The search looks among 8 films with (100) faces that contain phosphorus for one with a surface energy of 0.611 J/m², within 0.020 J/m². Candidates are calculated one by one with SevenNet-0 in SevenNet. Below is the mean nearest-neighbour distance of each candidate, taken from earlier calculations.

| candidate | crystal structure | film | mean nearest-neighbour distance (Å) |
|---|---|---|---|
| AlIn2P3(100) | I-4m2 | 6.1 Å | 2.4596 |
| In5As2P3(100) | I-4m2 | 6.3 Å | 2.5790 |
| AlIn2SbP2(100) | I4mm | 7.4 Å | 2.5212 |
| Ga5As4P(100) | Imm2 | 7.9 Å | 2.4143 |
| TaNbAsP(100) | Imm2 | 5.0 Å | 2.5087 |
| BaFe2AsP(100) | I4mm | 3.8 Å | 2.3870 |
| Al3AsP2(100) | Imm2 | 7.8 Å | 2.3535 |
| KMnP(100) | P4/nmm | 5.7 Å | 2.5519 |

Earlier data on films with (100) faces that contain phosphorus show that the surface energy is mostly lower where the mean nearest-neighbour distance is larger. This holds for films with (100) faces that contain phosphorus and directs the search.

For BaFe2AsP(100), the first candidate, the surface energy comes out as 0.927 J/m².

The target lies below this value, so AlIn2P3(100), at a larger mean nearest-neighbour distance of 2.4596 Å, is calculated next: 0.614 J/m².

The target is met by AlIn2P3(100), at 0.614 J/m², after two runs.